### Screening crystals of space group R-3m for a target lattice thermal conductivity at 300 K

Which of 10 crystals of space group R-3m has a lattice thermal conductivity at 300 K of 20.5 W/(m K), within 0.5 W/(m K)? We calculate the lattice thermal conductivity at 300 K one candidate at a time with PBEsol in Quantum ESPRESSO. The mean atomic mass, already known, is listed for each candidate:

```
candidate  mean atomic mass (u)
NaTlO2                     64.8
ZnSiN2                     30.4
RbTlO2                     80.5
ZnCN2                      26.4
NaAlO2                     20.5
ZnGeN2                     41.5
Ca2PBr                     47.8
CuScO2                     35.1
LiScS2                     29.0
Sr2PI                      83.3
```

Earlier results for crystals of space group R-3m show that a higher mean atomic mass mostly goes with a lower lattice thermal conductivity at 300 K, which guides the choice. NaTlO2 is tried first, with a lattice thermal conductivity at 300 K of 5.2 W/(m K). This is too low, so a crystal with a lower mean atomic mass follows: NaAlO2 (20.5 u), giving 20.7 W/(m K). The search stops here: this is the crystal sought.